This search determines the pressure that brings the density of CaGa2P2 (P6_3/mmc) to 3.96 g/cm³, within 0.01 g/cm³. Calculations use PET-OMAD-S and are performed in UPET. Runs are available only at the following settings: 0, 1, 2 and 3 GPa.

The first run is made at 2 GPa and gives 4.02 g/cm³. Because pressure raises the density, and the value obtained so far is too high, the search moves to 0 GPa. This run gives 3.90 g/cm³. From a linear estimate the target lies at about 1.0 GPa. At 1 GPa, the nearest available setting, the value is 3.96 g/cm³. This value lies within the tolerance around the target of 3.96 g/cm³, so the search stops here.

The following table lists the runs above in the order in which they were made.

\begin{tabular}{lr}
\hline
pressure (GPa) & density (g/cm³) \\
\hline
2 & 4.02 \\
0 & 3.90 \\
1 & 3.96 \\
\hline
\end{tabular}